For ZrHfSe4 (single layer), I determine with rSCAN calculations in GPAW the biaxial strain in its plane at which the minimum direct gap comes to 0.830 eV within 0.020 eV. All structures were relaxed with PBEsol prior to the calculations reported here. For this question I was limited to 0, +1, +2 and +3 %.

I begin at 0 %, where I find 0.711 eV. I began at an extreme of the setting range and obtained a value below the target. That left settings on one side only, and I continued with +2 %, which yielded 0.965 eV. A linear estimate from the last two points gives about +0.9 %. I therefore run at +1 %, the nearest available setting, and get 0.843 eV. This matches the target of 0.830 eV within the tolerance, so I stopped the search after three runs.

All calculations described above appear in the following table, in the order they were made.

\begin{tabular}{lr}
\hline
strain (\%) & minimum direct gap (eV) \\
\hline
0 & 0.711 \\
2 & 0.965 \\
1 & 0.843 \\
\hline
\end{tabular}